## A screen of crystals of space group P3m1 that contain nitrogen by band gap

We look for a crystal with a band gap of 2.3 eV, allowing 0.1 eV, among 8 crystals of space group P3m1 that contain nitrogen. One candidate at a time is calculated with optB88-vdW in CP2K 2026.2. The crystal structures were relaxed beforehand with PBE, a different method from the one used for the values here. Each candidate's mean atomic mass is known from the start and appears in the following table.

| candidate | mean atomic mass (u) |
|---|---|
| Al4GaBN6 | 23 |
| ScGaBN3 | 28 |
| YAl4BN6 | 24 |
| Al2PN | 25 |
| Ga2PN | 46 |
| In2PN | 69 |
| B2PN | 17 |
| W3Mo5N8 | 71 |

For crystals of space group P3m1 that contain nitrogen, previous results suggest a simple guide: where the mean atomic mass is higher, the band gap is mostly smaller. The candidates are picked with this in mind.

The first calculation, for YAl4BN6, gives a band gap of 2.7 eV. That is too high, so the next candidate has a higher mean atomic mass: ScGaBN3, with 28 u. It gives 2.3 eV. This crystal meets the target of 2.3 eV, and the search stops after two runs.